One candidate at a time, MACE-MPA-0 calculations in MACE 0.3.16 give the bulk modulus of 13 crystals that contain sodium, until one reaches 143.4 GPa within 6.0 GPa. The table lists the formation energy of the candidates, taken from earlier calculations.

\begin{tabular}{lrr}
\hline
candidate & structure & formation energy (eV/atom) \\
\hline
Na2AlInSi4O12 & C2 & -2.7153 \\
Na3InO2 & Pmmm & -1.0440 \\
NaTaO2 & P6\_3/mmc & -2.2409 \\
NaSr6LiIr2O12 & R32 & -2.2538 \\
Na6AgAuO4 & Cmmm & -1.1552 \\
NaZr2BiO6 & R3 & -2.7175 \\
Na6IClO2 & P4/mmm & -1.4609 \\
Na2Li4InSb & R-3m & -0.3541 \\
NaLiNb2O6 & Cmmm & -2.5461 \\
NaPb3 & Cu3Au type & -0.1166 \\
Na4SeSO8 & F222 & -1.7326 \\
NaLaTi2O6 & P4/mmm & -3.1943 \\
NaLiFe2P2 & P4mm & -0.5661 \\
\hline
\end{tabular}

Earlier results for crystals that contain sodium show that those with a higher formation energy mostly have a lower bulk modulus, which guides the choice. First, NaSr6LiIr2O12 is calculated: 94.0 GPa. Since the value falls short of the target, NaLaTi2O6 follows, with a lower formation energy (-3.1943 eV/atom) and a result of 189.2 GPa. The last two results, joined by a straight line, point to a formation energy of about -2.7418 eV/atom. The nearest candidate left is NaZr2BiO6 (-2.7175 eV/atom), which gives 110.6 GPa. The search closes without a hit. Its rule and the data so far call for a formation energy in the range -3.1943 eV/atom to -2.7175 eV/atom to reach 143.4 GPa. No untried candidate lies in that range. The best result, from three runs, was 110.6 GPa for NaZr2BiO6.